To find the pressure at which Mg2Si (antifluorite) had a lattice parameter a of 6.2856 Å, within 0.0050 Å, a series of PBEsol calculations was run in VASP. Runs were possible at 0, 1, 2 and 3 GPa and at no intermediate or further settings.

Starting at 3 GPa, the first result was 6.2242 Å.

The result up to this point had been too low. As pressure usually shortens the lattice parameters, 2 GPa lay on the side that should correct this, and it gave 6.2556 Å.

A linear estimate from the last two runs put the target at about 1.0 GPa, so the next run was made at the nearest available setting, 1 GPa. It gave 6.2890 Å.

This was within the tolerance, and the search ended there.

The complete sequence of runs is summarised in the table that follows.

| pressure (GPa) | a (Å) |
|---|---|
| 3 | 6.2242 |
| 2 | 6.2556 |
| 1 | 6.2890 |